Among 11 crystals that contain aluminium, one with a band gap of 1.16 eV, within 0.10 eV, is sought. Candidates are calculated one at a time with r2SCAN in the unnamed plane-wave code. The calculations start from structures relaxed earlier with PBEsol.

The table gives the known mean atomic mass of each candidate.

```
candidate              mean atomic mass (u)
TaAl2Co3 (Cm)                          68.6
LaAl2BiO6 (P4/nbm)                     49.8
ZrAl3 (I4/mmm)                         43.0
Al2FeBiO6 (R3)                         41.5
AlGa2BN4 (P3m1)                        29.2
Al3GaIn2N6 (Cm)                        38.7
Al3Ga2SbAs4 (R3m)                      64.2
Al2GaN3 (Cmc2_1)                       27.6
Al2CoIr (P4/mmm)                       76.3
Al2Ga4In6As9N3 (P3m1)                  72.4
La2Al3In (Pmm2)                        78.9
```

The choice is guided by earlier results for crystals that contain aluminium, in which the band gap is mostly smaller where the mean atomic mass is higher. First, TaAl2Co3 is calculated, giving 0.00 eV. This result is too low, so a crystal with a lower mean atomic mass is taken next: LaAl2BiO6, with a mean atomic mass of 49.8 u. It gives 3.42 eV. The last two results, joined by a straight line, point to a mean atomic mass of about 62.2 u. Of the remaining crystals, Al3Ga2SbAs4, with 64.2 u, is closest and gives 0.51 eV. The results so far, together with the rule that guided the search, place the mean atomic mass of the wanted crystal between 49.8 u and 64.2 u, yet no untried candidate falls in that interval. The closest result, 0.51 eV, belongs to Al3Ga2SbAs4, and the search ends here after three runs.